This section determines, by PET-OMat-S calculations in UPET, the biaxial strain in the (0001) plane that brings the mean nearest-neighbour distance of CoIr (R-3m) to 2.589 Å with a tolerance of 0.001 Å. The available runs are restricted to -2.4, -1.6, -0.8 and 0 %.

At 0 %, the starting point, the result is 2.602 Å. It is known that stretching a crystal usually moves its atoms apart. With the present value too high, the search therefore moves to -0.8 %, which returns 2.599 Å. Continuing in the same direction, since the last step did not go far enough, a run at -1.6 % gives 2.595 Å. On a linear estimate from the two most recent runs, the target lies near -2.80 %. A run at -2.4 %, the nearest available setting, gives 2.589 Å. The result is within tolerance, which concludes the search.